# Selecting by maximum zone-centre phonon frequency without LO shift from a set of crystals that contain selenium

The task is to find, among 15 crystals that contain selenium, one whose maximum zone-centre phonon frequency without LO shift is 164.7 cm⁻¹ to within 10.0 cm⁻¹. Each candidate is calculated in turn with PET-MAD-S 1.6+D3(BJ) in UPET.

The following table gives the known mean atomic mass of each candidate.

| candidate | structure | mean atomic mass (u) |
|---|---|---|
| Ga3Se2S | Cm | 66.53 |
| Hg2TeSe | R3m | 151.94 |
| In8Te2Se5S | P3m1 | 100.04 |
| SiSe2 | Ibam | 62.01 |
| ZnHg3SeS3 | Pm | 105.29 |
| TiSn3Se2S6 | Cm | 62.86 |
| Mg5Se2S3 | R3m | 37.56 |
| Li3BiSe3 | R3c | 66.67 |
| GeSnSe3S | Pm | 76.72 |
| Zn2Cd3Se2S3 | R3m | 72.21 |
| Zn2CdHgSe4 | R3m | 94.96 |
| ZrHf3Se3S5 | Pm | 85.33 |
| Zn2Cd2SeS3 | R3m | 66.34 |
| WSeS | P6_3mc | 98.29 |
| GaCu2BSe4 | I-4 | 65.44 |

Among crystals that contain selenium, a higher mean atomic mass mostly goes with a lower maximum zone-centre phonon frequency without LO shift, according to earlier results. This helps us choose the next candidate.

Our first choice is Zn2Cd2SeS3, which gives 336.1 cm⁻¹. The result is above the target. The next candidate should have a higher mean atomic mass, so we take In8Te2Se5S (100.04 u) and obtain 256.3 cm⁻¹. Drawing a straight line through the last two points, we expect the target near a mean atomic mass of 138.72 u. The closest remaining candidate is Hg2TeSe, at 151.94 u, which yields 162.9 cm⁻¹. This crystal meets the requirement, and we stop here after three runs.